# Screening crystals of three elements for a target minimum direct gap

Using the unnamed code with PBEsol, I went through 12 crystals of three elements one at a time to find one with a minimum direct gap of 0.59 eV, within 0.10 eV. The table lists the formation energy of each candidate, known from previous calculations.

| candidate | structure | formation energy (eV/atom) |
|---|---|---|
| ZrSO | P4/nmm | −2.63 |
| Al2In3P5 | I-4m2 | −0.34 |
| Zr3HfO8 | R-3m | −3.48 |
| MgSiP2 | I-42d | −0.42 |
| LuNbO4 | I4_1/a | −3.20 |
| ThSiO4 | I4_1/amd | −3.42 |
| GaBP2 | P-4m2 | −0.21 |
| Mg2PN3 | Cmc2_1 | −1.04 |
| CaLa2Se4 | I-42d | −2.05 |
| CaZnO2 | R-3m | −2.15 |
| V3In3N8 | P-6 | −0.26 |
| SrCaTe2 | P4/mmm | −1.68 |

Past results on crystals of three elements point one way. A higher formation energy usually comes with a smaller minimum direct gap, and that helps decide what to try. I started with CaZnO2, which gives a minimum direct gap of 2.25 eV. The result is above the target, so the next candidate should have a higher formation energy. Mg2PN3 has −1.04 eV/atom and comes out at 4.33 eV. With Mg2PN3, the result moved off target despite its formation energy. The search goes on. As the result exceeds the target, the next candidate should have a higher formation energy. GaBP2, with −0.21 eV/atom, yields 0.62 eV. So this crystal is the one, and no further candidates need checking.